Calculations with PET-OMAD-S in UPET are used to determine the strain along [010] under uniaxial stress at which InCl (Cmcm) has a volume per atom of 27.54 Å³, to within 0.03 Å³. No settings other than -2.4, -1.2, 0, +1.2 and +2.4 % were considered in the runs.

Starting at 0 %, the result is 27.71 Å³.

The current value is too high, and the physics offers a clear guide here: stretching a crystal usually gives it more volume. Following this, the search turns to −1.2 %, where the value is 27.55 Å³.

With the result now inside the tolerance, the search ends. It required two runs in all.